Using VASP and PBE, we look for the biaxial strain in the (0001) plane at which the calculated volume per atom of Nb5MoC3N3 (P3m1) equals 10.99 Å³, allowing a deviation of 0.02 Å³. Keep in mind that runs are available only at -1.5, -0.75, 0, +0.75 and +1.5 %, so the answer has to be one of these values.

We begin with a run at -0.75 %, which gives 10.74 Å³.

Since the value is too low and stretching a crystal usually gives it more volume, there is no need to test settings on the other side. The next run, at 0 %, produces 10.86 Å³.

A linear estimate from the last two runs puts the target at roughly +0.81 %. The nearest setting available is +0.75 %, which gives 10.98 Å³.

This lies within the tolerance of the target, so the search ends here.